The question is at which strain along [1-100] under uniaxial stress the volume per atom of Al2Ga2Cu7 (P-6m2) reaches 13.700 Å³, within 0.008 Å³. I answered it with PBE calculations in VASP 6.6.1. You can't pick an arbitrary value here. Runs are possible only at 0, +1, +2 and +3 %.

I started at +2 %, which gives 13.757 Å³. At this point the result is too high. The physics helps here: stretching a crystal usually gives it more volume. So 0 % is the sensible next step, and it returns 13.638 Å³.

A straight line through the last two runs reaches the target at about +1.0 %. The nearest available setting is +1 %, which gives 13.700 Å³. That is within the tolerance, so the search stops here.